We looked for the biaxial strain in the (100) plane at which the mean nearest-neighbour distance of Al2Ga2SbAsP2 (Cm) comes to 2.3999 Å, give or take 0.0006 Å. All runs were done with PBEsol in VASP 6.6.1. We only have calculations at -1.5, -1, -0.5 and 0 %, so those are the settings to choose from.

A first calculation at 0 % comes out at 2.4086 Å. So far the result is too high. We know that stretching a crystal usually moves its atoms apart, so the search moves to -0.5 %. That run gives 2.4044 Å. Going by a straight line through the last two runs, the target should be at about -1.04 %. Running at the nearest setting, -1 %, gives 2.4002 Å. It is within the tolerance, so the search is done after three runs.

Here are all the runs described above, in the order they were made.

| strain (%) | mean nearest-neighbour distance (Å) |
|---|---|
| 0 | 2.4086 |
| -0.5 | 2.4044 |
| -1 | 2.4002 |